Among 10 crystals that contain niobium, I look for one with a formation energy of −0.4143 eV/atom, within 0.0400 eV/atom, calculating one candidate at a time with PET-OMat-S in UPET.

The mean nearest-neighbour distance of each candidate is known from earlier calculations and appears in the table below.

| candidate | structure | mean nearest-neighbour distance (Å) |
|---|---|---|
| NbReSi4 | C2/m | 2.64 |
| Nb2Co3Ru3 | P-4m2 | 2.65 |
| TaNb2VN4 | Pmm2 | 2.18 |
| TaNb3P3N | Pm | 2.42 |
| Nb5Se2S2 | C2/m | 2.57 |
| NbAlBi | Cc | 2.83 |
| NbAgIrMo | Pmm2 | 2.81 |
| TaNb4C5 | P-6m2 | 2.28 |
| Zr2NbWC4 | C2/m | 2.25 |
| TaNb3Mo2C3 | P3m1 | 2.17 |

Among crystals that contain niobium, a larger mean nearest-neighbour distance mostly goes with a higher formation energy, according to earlier results. That guides which candidate I try. The first candidate is TaNb2VN4, with a formation energy of −1.1492 eV/atom. The value is too low. Next is NbReSi4, with a larger mean nearest-neighbour distance of 2.64 Å, and it gives −0.4265 eV/atom. This lies within the tolerance, so the search ends with this crystal after two runs.